# Solution: choosing one of the crystals that contain germanium by its Sommerfeld coefficient

I want to find, among 11 crystals that contain germanium, one with a Sommerfeld coefficient of 22.122 mJ/(K²·mol of atoms) within 0.800 mJ/(K²·mol of atoms). Each candidate is calculated separately with PBEsol+DMFT in w2dynamics. I did not relax the structures again, as this had been done beforehand with PBEsol. The calculations assume a paramagnet at 600 K.

Earlier calculations give the maximum instantaneous d-shell moment of each candidate, as listed below.

| candidate | max. instantaneous moment of a d shell (μB) |
|---|---|
| CoGe2 (I4/mcm) | 1.37 |
| FeGePb (Ima2) | 2.11 |
| LaRh2Ge2 (I4/mmm) | 1.20 |
| GaCo3Ge2 (P6/mmm) | 1.38 |
| Fe6Ge2C (P-62m) | 2.14 |
| FeGe2 (I4/mcm) | 1.83 |
| Fe3GePb2 (P-6m2) | 2.12 |
| Mn3Ge (Pm-3n) | 2.22 |
| Al3Co4Ge (Pmmm) | 1.34 |
| AlFe6Ge2 (P-62m) | 2.14 |
| LaRu2Ge2 (I4/mmm) | 1.47 |

Earlier results for crystals that contain germanium show that those with a larger maximum instantaneous d-shell moment mostly have a larger Sommerfeld coefficient. I use this to choose the next candidate.

For GaCo3Ge2, my first candidate, I obtain 2.645 mJ/(K²·mol of atoms). Too low. I move to a larger maximum instantaneous d-shell moment and choose Fe6Ge2C (2.14 μB), which gives 22.087 mJ/(K²·mol of atoms). This crystal is the answer, and I need no further candidates.